Which of 13 crystals of space group P4mm has an elastic constant C11 of 228.3 GPa, to within 6.0 GPa? The elastic constant C11 is calculated for one candidate after another with PET-OMAD-S in UPET.

Listed here is volume per atom for the candidates, as found in earlier calculations.

```
candidate   volume per atom (Å³)
SrHg2AsP                  27.354
Zr2Si2SeS                 17.272
TiAlAg2                   16.109
Cu3Ag3Sn2                 16.278
RbTi2PC                   22.645
Ti3Ta2Al11                15.597
Hf2Si2PBr                 17.187
SrZn2AsP                  23.403
Y2ScInN4                  13.151
K2Ca2SbAs                 35.142
Ti2ZnN2                   14.508
Ti2CuRu                   14.045
Mg2ZnCuS4                 16.140
```

Guiding the choice is a rule from earlier results for crystals of space group P4mm: as volume per atom rises, elastic constant C11 mostly falls.

1. A first calculation on Ti3Ta2Al11 yields 188.7 GPa.
2. Since the result is too low, Y2ScInN4 is chosen next for its smaller volume per atom of 13.151 Å³, and it gives 315.3 GPa.
3. From the last two results, a straight line points to a volume per atom of about 14.832 Å³. Closest to that is Ti2ZnN2, with 14.508 Å³, which gives 196.3 GPa.
4. Joining the last two results by a straight line gives a volume per atom of about 14.143 Å³. Ti2CuRu, with 14.045 Å³, is nearest among those left and yields 224.4 GPa.

The search is complete after four runs, since this crystal meets the target.